Calculations with r2SCAN in the unnamed code are used to find which of 11 crystals of space group Amm2 has an effective electron mass of 0.124 mₑ. Candidates are taken one by one, and a deviation of up to 0.030 mₑ is accepted.

The table below gives the band gap of every candidate, taken from earlier calculations.

| candidate | band gap (eV) |
|---|---|
| TaPb2BiO6 | 2.0 |
| BaHf2PbO6 | 4.2 |
| BaCaHf2O6 | 4.3 |
| MgZn2CdO4 | 1.2 |
| NaLuTi2O6 | 2.8 |
| Al4Sb3As | 0.9 |
| AlCd2AgTe4 | 0.6 |
| Y3BiSe2O4 | 2.2 |
| CsLaZrHfO6 | 3.6 |
| TaSn2BiO6 | 2.7 |
| BaCaTi2O6 | 2.6 |

Among crystals of space group Amm2, a larger band gap mostly goes with a larger effective electron mass, according to earlier results. The search uses this as a guide.

The first candidate is TaSn2BiO6. Its effective electron mass comes out as 0.997 mₑ.

The result is above the target. A crystal with a smaller band gap is next, AlCd2AgTe4 at 0.6 eV, and it gives 0.111 mₑ.

This crystal is the one that was looked for, and the search ends after two runs.